**Finding the strain along [110] under uniaxial stress that gives ZnCu2SiTe4 (I-42m) a target transverse strain**

For ZnCu2SiTe4 (I-42m), find the strain along [110] under uniaxial stress that gives a transverse strain of 0.3 %, within 0.1 %. Method HSE06, program VASP. The settings are limited to -3, -1.5, +1.5 and +3 %.

At +3 % the result is −0.8 %.

The result so far is too low, and a crystal that is stretched in one direction usually shrinks across it. −1.5 % is therefore next and gives 0.3 %.

That meets the target of 0.3 % within tolerance after two runs. Search complete.